**Which of the crystals of space group R3 has the wanted effective hole mass**

Which of 10 crystals of space group R3 has an effective hole mass of 1.48 mₑ, within 0.08 mₑ? We calculate the effective hole mass for one candidate at a time with PBEsol in GPAW. The structures were relaxed beforehand with PBE. The band gap of every candidate is known from earlier calculations. The table lists them.

```
candidate  band gap (eV)
InB2P3              0.42
Ti2AgSbO6           2.13
AlGa2As3            0.48
NaLiNbVS6           0.67
ScBBi2O6            2.86
Li2NbPS6            0.87
LuGa3O6             2.49
Mg2TiSiO6           3.38
MgCdGe2O6           2.13
ScAl2BiO6           2.90
```

In crystals of space group R3, a larger band gap tends to come with a larger effective hole mass. Earlier results show this, and it steers the next pick.

The first candidate is Li2NbPS6. Its effective hole mass comes out as 1.30 mₑ. The value is too low. Next comes Ti2AgSbO6, whose band gap is larger, at 2.13 eV. It gives 1.52 mₑ. So Ti2AgSbO6 is the answer, with 1.52 mₑ. In total, two runs were needed.